We looked for the pressure at which the volume per atom of Ge (diamond) comes to 22.637 Å³, give or take 0.030 Å³. All runs were done with PET-MAD-S 1.6 in UPET. The available runs cover 0, 0.5, 1 and 2 GPa, and nothing in between or beyond.

A first calculation at 0 GPa comes out at 23.006 Å³.

The value so far is too high. Since pressure lowers the volume per atom, the next setting to try is 0.5 GPa, which gives 22.819 Å³.

A straight line through the last two runs reaches the target at about 0.99 GPa. The nearest available setting is 1 GPa, which gives 22.640 Å³.

That counts as a match for the target, and the search ends here after three runs.